Which pressure gives Y3AlO6 (R3) a density of 5.50 g/cm³, allowing 0.02 g/cm³? The answer comes from calculations with PBEsol, run in VASP. Runs can only be done at 0, 3, 6, 9 and 12 GPa. Nothing in between is available.

The first run, at 12 GPa, gives 5.59 g/cm³. The value so far is too high. Since pressure raises the density, the next run moves to 6 GPa, which gives 5.40 g/cm³. A straight line through the last two runs reaches the target at about 9.2 GPa. The nearest available setting is 9 GPa, which gives 5.50 g/cm³. This lies within the tolerance, and the search ends.